The formation energy of crystals that contain aluminium: locating a match

The task: find, among 10 crystals that contain aluminium, a crystal whose formation energy equals -1.15 eV/atom to within 0.04 eV/atom. r2SCAN calculations in VASP handle one candidate at a time.

The mean atomic mass is known beforehand for every candidate, as the table shows.

```
candidate             mean atomic mass (u)
AlGa6In5Sb9As3 (Cm)                   97.5
Al7CoCu4 (Cmm2)                       41.8
ScAl2InN4 (P2/m)                      33.7
AlInSbP (P3m1)                        73.6
Al4NiCuPt2 (Cmmm)                     77.5
ScAl2Ga3N6 (P-4m2)                    32.7
AlGaIn2Sb2As2 (Pmm2)                  90.0
AlPtMo6 (P-4m2)                       99.7
Ti3Ta3Al2C4 (P-3m1)                   65.7
Al8Bi3Sb3P2 (P3m1)                    79.4
```

Earlier results for crystals that contain aluminium show that those with a higher mean atomic mass mostly have a higher formation energy. We use this to guide the choice. We start with Ti3Ta3Al2C4, which gives -0.84 eV/atom. We need a lower mean atomic mass and take Al7CoCu4, with 41.8 u. It returns -0.10 eV/atom. Al7CoCu4 goes against the rule of thumb and moves away from the target. The mean atomic mass alone does not decide, and we go on. Since the value is too high, we choose ScAl2Ga3N6, with a lower mean atomic mass of 32.7 u, and obtain -1.16 eV/atom. The result satisfies the target -1.15 eV/atom, so the search ends here. It takes three runs.